Using UPET with PET-OMAD-S, we look for the biaxial strain in the (001) plane at which the mean nearest-neighbour distance of ZrHfTiGeO8 (I-4) comes to 1.874 Å, to within 0.001 Å. Runs are possible only at 0, +1, +2 and +3 %.

The search begins at +3 %, with a result of 1.892 Å. So far the result is too high. Because stretching a crystal usually moves its atoms apart, the search turns to +2 %. The run there gives 1.884 Å. Following a straight line through the last two runs leads to about +0.8 %. At +1 %, nearest to that, the result is 1.874 Å. This falls within the tolerance, so the search for 1.874 Å ends with three runs.